The aim is to find the pressure at which the mean nearest-neighbour distance of Al4Sb2AsP (Pm) reaches 2.439 Å, within 0.002 Å. Calculations with PBE in ABINIT are used to answer this. Runs can be carried out at 0, 1.5, 3 and 4.5 GPa, and at no other settings.

The first run, at 0 GPa, gives 2.489 Å. As the result is too high and pressure usually brings the atoms closer together, the search moves to 1.5 GPa. That run gives 2.471 Å. A linear estimate based on the last two results gives about 4.2 GPa. At 4.5 GPa, the nearest available setting, the value is 2.439 Å. That value is acceptable, and the search is complete.